Which pressure gives the target density in Al2Ge2Te5 (P-3m1)

For Al2Ge2Te5 (P-3m1), the density is to be brought to 6.2 g/cm³ within 0.1 g/cm³ by choosing the pressure. Runs use rev-vdW-DF2 in VASP 6.6.1. No setting other than 0, 1, 2 and 4 GPa can be run.

A first run is made at 0 GPa. It gives 5.7 g/cm³.
2 GPa is tried next because the value so far is too low and pressure raises the density. The result is 6.0 g/cm³.
A straight line through the last two runs reaches the target at about 3.3 GPa. The nearest available setting, 4 GPa, gives 6.2 g/cm³.
That meets the target of 6.2 g/cm³ within the tolerance, so no further runs are needed.